For BiSI (Pnma), the strain along [100] under uniaxial stress is sought at which the effective hole mass amounts to 1.63 mₑ, with a tolerance of 0.03 mₑ. Calculations with r2SCAN+rVV10 in VASP serve to find it. The settings open to calculation are restricted to -4.5, -3, -1.5 and 0 %.

The first run, at 0 %, gives 0.97 mₑ.

A value that is too low was obtained in the first run, which used the end point of the range of settings. The remaining settings all lie on one side of it, and -3 % is taken next. It gives 1.43 mₑ.

A straight line through the last two runs reaches the target at about -4.3 %. The nearest available setting is -4.5 %, which gives 1.61 mₑ.

The tolerance is thereby met, and no further runs are needed.

For reference, the runs are summarised below in the sequence in which they were made.

```
strain (%)  hole mass (mₑ)
0                     0.97
-3                    1.43
-4.5                  1.61
```